LDA calculations in Quantum ESPRESSO are used to find, among 10 crystals that contain tin, one with a minimum direct gap of 3.1 eV. A result within 0.1 eV counts as a match. Candidates are calculated one by one.

For each candidate, the formation energy is known from earlier calculations. The values follow.

| candidate | formation energy (eV/atom) |
|---|---|
| ZrGe2SnO6 (P4/mmm) | -1.8153 |
| Ba2TiSnO6 (P4mm) | -3.0505 |
| ZrPdSn (half-Heusler) | -0.8726 |
| GeSnO3 (Amm2) | -1.5356 |
| CaSnO3 (cubic perovskite) | -2.4253 |
| SrCaSn2O6 (P4/mmm) | -2.4892 |
| Ti3SnC4 (P-43m) | 0.1587 |
| TaCoSn (half-Heusler) | -0.3674 |
| MgSnSeS (R3m) | -0.8939 |
| Ti2SnPb3O9 (Cmmm) | -2.3075 |

Earlier results for crystals that contain tin show that a higher formation energy mostly goes with a smaller minimum direct gap. This guides the choice of candidates.

1. Starting with SrCaSn2O6 gives 1.9 eV.
2. Too low. Ba2TiSnO6 is chosen next for its lower formation energy of -3.0505 eV/atom. The result is 3.2 eV.

The target is met by Ba2TiSnO6, whose value is 3.2 eV.